**A crystal with a chosen elastic constant C33 among crystals that contain sulfur**

The question is which of 10 crystals that contain sulfur has an elastic constant C33 of 66.3 GPa, to within 2.0 GPa. We answer it with SevenNet-l3i5 calculations in SevenNet, one candidate at a time. We collect the volume per atom of the candidates, taken from earlier calculations, in the following table.

```
candidate	structure	volume per atom (Å³)
Cd2SeS	P4/mmm	22.37
Cd2HgSe2S	I-4m2	28.98
Cd5Se4S	R3m	29.16
SrLi4CS	P-6m2	17.87
Li3VTe3S	R3m	29.85
ZnCd2Se2S	I-4m2	26.53
LiTi2SbS6	R3	20.06
Sc2GaInS6	R3	21.17
Mg2ZnCdS4	P4/mmm	18.56
BaSrTi2S6	P4/mmm	22.34
```

Among crystals that contain sulfur, a larger volume per atom mostly goes with a lower elastic constant C33 in earlier results. We use this trend to choose the next candidate.

For SrLi4CS, the first candidate, we obtain an elastic constant C33 of 104.7 GPa. Being above the target, this points to a crystal with a larger volume per atom, and Cd2SeS, at 22.37 Å³, yields 107.0 GPa. The result for Cd2SeS moves away from the target, against the rule of thumb, so volume per atom alone does not determine the outcome. We continue the search. Since the result is too high, the next candidate has a larger volume per atom. For Cd2HgSe2S (28.98 Å³), we obtain 58.2 GPa. To bring the value up, we select ZnCd2Se2S, whose volume per atom of 26.53 Å³ is smaller, and obtain 66.8 GPa. The result identifies this crystal as the one sought.